Calculations with PBEsol in VASP were used to find which of 15 crystals that contain scandium has a Drude plasma energy of 1.94 eV, within 0.10 eV. We calculated one candidate at a time.

Previous calculations give the volume per atom of all candidates. They are summarised in the table that follows.

| candidate | volume per atom (Å³) |
|---|---|
| ScAl3 (Cu3Au type) | 16.9 |
| ScTiSi (P4/nmm) | 17.6 |
| ScNbC2 (R-3m) | 11.5 |
| Y2Sc2O (P4/mmm) | 20.8 |
| YScB4 (Immm) | 10.9 |
| ScHfSn (P4/nmm) | 22.6 |
| ScZrN2 (R-3m) | 11.5 |
| MgSc3 (Imm2) | 23.2 |
| ScBi (rock salt) | 26.2 |
| ScHfAl (P4/nmm) | 21.4 |
| Sc2AlSi2 (Immm) | 17.2 |
| ScP (rock salt) | 18.1 |
| La2ScS3 (Immm) | 22.0 |
| LaSc2S3 (Immm) | 19.6 |
| ScS (rock salt) | 17.1 |

Earlier results for crystals that contain scandium show that those with a larger volume per atom mostly have a lower Drude plasma energy. This trend guides the choice of candidates.

The first calculation, for Sc2AlSi2, gave 4.20 eV. The value was too high. The next candidate, MgSc3, has a larger volume per atom of 23.2 Å³, and it gave 1.89 eV. It is therefore the crystal that was looked for. The search required two runs.